**Finding a target density among crystals of space group Pnnm**

Which of 10 crystals of space group Pnnm has a density of 6.21 g/cm³, within 0.20 g/cm³? We calculate the density with PBE in the unnamed code, one candidate at a time.

Known in advance: the mean atomic mass of each candidate. Here it is:

```
candidate  mean atomic mass (u)
Al2O3                        20
Cs2Ru                       122
B2P                          18
AgO2                         47
TiTe2                       101
Ag2Sb                       112
Sr2W                        120
CrN2                         27
Si                           28
AuS2                         87
```

Among crystals of space group Pnnm, earlier results link mean atomic mass and density: those with a higher mean atomic mass mostly have a higher density. This helps us pick.

We calculate Al2O3 first. It gives 2.45 g/cm³. The result is below the target. Next: a crystal with a higher mean atomic mass, namely TiTe2 (101 u). Result: 6.23 g/cm³. This is the crystal we wanted. It took two runs.